Which of 9 crystals that contain niobium had an effective hole mass of 0.306 mₑ, within 0.040 mₑ? To find out, we calculated the effective hole mass of one candidate at a time, using LDA in SIESTA. Before starting, we collected the band gap of every candidate from earlier calculations, as shown in the following table.

```
candidate,band gap (eV)
Na2TaNbO6 (P4/m),1.83
TaNbO5 (Pmn2_1),1.74
TaNbSbAsO10 (Amm2),2.43
Li3TaNb2O9 (Cm),2.43
NbInO4 (Cmmm),1.92
NaNbN2 (R-3m),0.95
TaNbAl2O8 (Cm),3.55
TaNbAg2O6 (R3),1.34
ScNbSiGeO8 (I-4m2),3.10
```

From earlier results we knew that, for crystals that contain niobium, the effective hole mass mostly rose with the band gap. So when we needed a larger effective hole mass, we looked at candidates with a larger band gap.

1. We began with NbInO4 and obtained an effective hole mass of 1.915 mₑ.
2. Since the value was too high, the next candidate needed a smaller band gap. We took NaNbN2 (0.95 eV), which gave 0.304 mₑ.

Its result fell within the tolerance of the target, and we ended the search after two runs.